The question is which of 10 crystals that contain ruthenium has a density of 12.555 g/cm³, within 0.300 g/cm³. The density is calculated with r2SCAN in the unnamed code, one candidate at a time. Already known for all of them, the mean atomic mass is shown in the following table.

\begin{tabular}{lr}
\hline
candidate & mean atomic mass (u) \\
\hline
NiPd2RuGe2 (P-4m2) & 86 \\
PtRu (WC type) & 148 \\
NbPtIrRu (P4mm) & 145 \\
TiTa2Ru3 (P4/mmm) & 119 \\
RhRu (P4/nmm) & 102 \\
ZrVRu (P-62m) & 81 \\
Sc3Ru2 (P6\_3/m) & 67 \\
Ru5Mo (P-6m2) & 100 \\
NiIr2RuSi8 (Pmmm) & 64 \\
TiRu2Si (Heusler) & 70 \\
\hline
\end{tabular}

Earlier results for crystals that contain ruthenium point to a tendency for the density to be higher when the mean atomic mass is higher, and the search makes use of this.

The search opens with Sc3Ru2, for which the result is 5.682 g/cm³.

The value is too low, which points to a higher mean atomic mass. The next choice, TiTa2Ru3 at 119 u, yields 12.933 g/cm³.

To bring the result down, a crystal with a lower mean atomic mass is needed, and Ru5Mo, with a mean atomic mass of 100 u, gives 12.022 g/cm³.

Following a straight line through the last two results, the target should lie at a mean atomic mass of about 111 u. The nearest candidate still available is RhRu, with 102 u, and it gives 12.437 g/cm³.

This meets the target of 12.555 g/cm³ within the tolerance, so this crystal is the match, after four runs.